# Tuning the volume per atom of ZnCdPbO3 (P4mm) by pressure

The aim is the pressure at which ZnCdPbO3 (P4mm) has a volume per atom of 14.20 Å³, within 0.10 Å³. Runs with rev-vdW-DF2 in VASP 6.6.1 are used to find it. Runs are available only at 0, 1.5, 3 and 6 GPa.

At 0 GPa, the first result is 16.39 Å³. So far the value was too high. The next setting, 3 GPa, lies on the side indicated by the fact that pressure lowers the volume per atom. Its result was 15.03 Å³. By a straight line through the two latest values, the target lies at about 4.8 GPa. At 6 GPa, the nearest setting, the result is 14.24 Å³. This meets the target of 14.20 Å³ within the tolerance, and the search stops after three runs.